## Finding the strain along [0001] under uniaxial stress that gives Al2GaAs2P (P3m1) a specified transverse strain

The task is to find the strain along [0001] under uniaxial stress at which the transverse strain of Al2GaAs2P (P3m1) reaches 0.102 %, within 0.020 %. This is answered by calculations with PBEsol in Quantum ESPRESSO. Only the settings -1, -0.5, +0.5 and +1 % are available for the runs.

The initial calculation at +0.5 % yields -0.100 %. With the value too low, the choice of the next setting follows from physics: a crystal that is stretched in one direction usually shrinks across it. The run at -0.5 % gives 0.102 %. This lies within the tolerance of the target value, and no further runs are needed.